I want to know at what biaxial strain in the (11-20) plane the Fermi velocity of Ti2CO (R-3m) comes to 5.02 ×10⁵ m/s, within 0.03 ×10⁵ m/s, and I determine this from PBEsol calculations run in VASP. For this check, calculations are possible at -2, -1, 0, +1 and +2 % only, and I cannot add intermediate settings.

A first calculation at +2 % yields 4.51 ×10⁵ m/s. I began at one end of the available settings. The value was too low, so the only settings left to try were on one side, and I continued with 0 %. It gave 4.90 ×10⁵ m/s.

The straight line through the last two results meets the target at about -0.6 %. At -1 %, the closest setting, the result is 5.00 ×10⁵ m/s. This value is acceptable, and I stopped the search.